### Selecting a crystal by electron affinity among films that contain zirconium

This search looks among 9 films that contain zirconium for an electron affinity of 3.654 eV, within 0.090 eV, calculating one candidate at a time with HSE06@PBE in GPAW. All calculations start from structures relaxed with LDA. Each candidate's band gap, known from earlier calculations, is given in the following table.

```json
[
  {"candidate": "ZrSiO4(110)", "crystal structure": "I4_1/amd", "film": "4.6 Å", "band gap (eV)": 6.0},
  {"candidate": "Cs2ZrF6(10-10)", "crystal structure": "P-3m1", "film": "5.4 Å", "band gap (eV)": 8.4},
  {"candidate": "ZrO2(100)", "crystal structure": "Pca2_1", "film": "10.4 Å", "band gap (eV)": 5.5},
  {"candidate": "ZrSO(001)", "crystal structure": "P2_13", "film": "5.6 Å", "band gap (eV)": 3.5},
  {"candidate": "CaZrO3(11-20)", "crystal structure": "P3m1", "film": "3.5 Å", "band gap (eV)": 5.2},
  {"candidate": "ZrPbS3(010)", "crystal structure": "Pnma", "film": "5.6 Å", "band gap (eV)": 2.6},
  {"candidate": "Li2ZrMoO6(11-20)", "crystal structure": "R-3", "film": "7.6 Å", "band gap (eV)": 3.9},
  {"candidate": "ZrHfO4(110)", "crystal structure": "I4_1/a", "film": "7.1 Å", "band gap (eV)": 5.5},
  {"candidate": "Zr2TeSO2(100)", "crystal structure": "P2_1", "film": "17.4 Å", "band gap (eV)": 2.1}
]
```

Earlier results for films that contain zirconium show that those with a larger band gap mostly have a smaller electron affinity, and this guides the choice. The first candidate is ZrSiO4(110), with an electron affinity of 2.995 eV. Too low. Next comes CaZrO3(11-20), whose band gap is smaller at 5.2 eV, and it gives 1.481 eV. With CaZrO3(11-20), the result moved away from the target, against expectation from band gap. Other factors play a part, and the search goes on. Since the result is too low, Zr2TeSO2(100) is chosen for its smaller band gap (2.1 eV). It gives 3.658 eV. At 3.658 eV, Zr2TeSO2(100) meets the target. In total, three runs were made.